## Finding the biaxial strain in the (110) plane at which BaZrO3 (cubic perovskite) has the desired volume per atom

At what biaxial strain in the (110) plane does the volume per atom of BaZrO3 (cubic perovskite) reach 14.940 Å³, within 0.040 Å³? This is determined by calculations with PBE in VASP 6.6.1. Calculations are possible at -1.2, 0, +1.2 and +2.4 % and at no other settings.

Starting at 0 %, the result is 15.202 Å³. As stretching a crystal usually gives it more volume, and the present result is too high, the setting -1.2 % lies on the appropriate side. Its run gives 14.959 Å³. This agrees with the target of 14.940 Å³ within the tolerance. The search stops.